It is asked at which pressure the change in volume per atom of CuAg5As2S8 (C2) reaches -3.08 %, within 0.10 %. The question is answered by calculations with r2SCAN in VASP. The settings open to calculation are restricted to 0.5, 1, 1.5 and 2 GPa.

The first run, at 0.5 GPa, gives -0.80 %. A value that is too high was obtained in the first run, which used the end point of the range of settings. The remaining settings all lie on one side of it, and 1 GPa is taken next. It gives -1.57 %. If the last two runs are joined by a straight line, the target is reached at about 1.98 GPa. The nearest setting that can be used is 2 GPa, where the value is -3.03 %. This is within the tolerance, and the search ends.

The following table records all of the runs described above, in chronological order.

```
pressure (GPa),change in volume (%)
0.5,-0.80
1,-1.57
2,-3.03
```